How to find the biaxial strain in the (001) plane that gives AuBr (P4_2/ncm) a wanted strain normal to the plane

At which biaxial strain in the (001) plane does the strain normal to the plane of AuBr (P4_2/ncm) reach −1.880 %, within 0.200 %? We answer this with calculations using SevenNet-0+D3(BJ) in SevenNet 0.13.0. Runs are available at -1.6, -0.8, +0.8 and +1.6 % and at no other settings.

We start at −1.6 % and get 1.716 %. The result is too high, and a crystal that is stretched in a plane usually gets thinner across it. Following that, we choose −0.8 % for the next run and obtain 0.863 %. A straight line through the last two runs reaches the target at about +1.77 %. The nearest available setting is +1.6 %, which gives −1.744 %. This result is close enough to the target, so the search stops after three runs.